## RbI (rock salt): choosing the share of Rb replaced by Cs to reach a target mean nearest-neighbour distance

Using PBEsol in Quantum ESPRESSO, we look for the share of Rb replaced by Cs at which the mean nearest-neighbour distance of RbI (rock salt) equals 3.6993 Å to within 0.0090 Å. We can run the calculation at 0, 25, 50, 75 and 100 %, and at no other setting.

At 0 %, the first calculation gives 3.6467 Å. Since the first run, at the very edge of the range, fell short of the target, the search could only move one way. The run at 25 % followed and returned 3.6971 Å. With this result inside the tolerance, the search is complete. It took two runs in total.